Calculations with vdW-DF-C09 in SIESTA are used to find, among 8 crystals that contain aluminium, a crystal whose band gap equals 1.22 eV to within 0.09 eV. Only one candidate is calculated at a time.

The following table lists the mean nearest-neighbour distance of the candidates as determined in earlier calculations.

| candidate | structure | mean nearest-neighbour distance (Å) |
|---|---|---|
| Al5As2P3 | R3m | 2.4058 |
| Al4Se3S | P3m1 | 2.4400 |
| Ba2TaAlO6 | Fm-3m | 2.1471 |
| YAl2Si2 | P-3m1 | 2.5952 |
| TiAl2Bi3O9 | P4/mmm | 2.0529 |
| BaZrAl4Si4 | P2/m | 2.5847 |
| AlGa5N6 | Cm | 1.9395 |
| AlGaIn2Sb3As | Cm | 2.6544 |

Among crystals that contain aluminium, earlier results indicate that the band gap is mostly smaller where the mean nearest-neighbour distance is larger. This trend was used in selecting candidates.

A first calculation is performed for AlGa5N6 and yields a band gap of 2.16 eV. With the result above the target, Ba2TaAlO6 is selected next for its larger mean nearest-neighbour distance of 2.1471 Å. This yields 3.57 eV. The result for Ba2TaAlO6 departs from the target despite the rule of thumb. Since the mean nearest-neighbour distance is evidently not all that matters, the search is continued with the remaining candidates. A crystal with a larger mean nearest-neighbour distance is required because the result lies above the target. AlGaIn2Sb3As, with a mean nearest-neighbour distance of 2.6544 Å, is calculated next and gives 0.00 eV. A linear estimate from the two most recent results points to a mean nearest-neighbour distance of about 2.4810 Å. The nearest remaining candidate is Al4Se3S, with 2.4400 Å, for which 1.18 eV is obtained. This is within the tolerance of the target, 1.22 eV, and this crystal is therefore identified as the one sought. The search ended after four runs.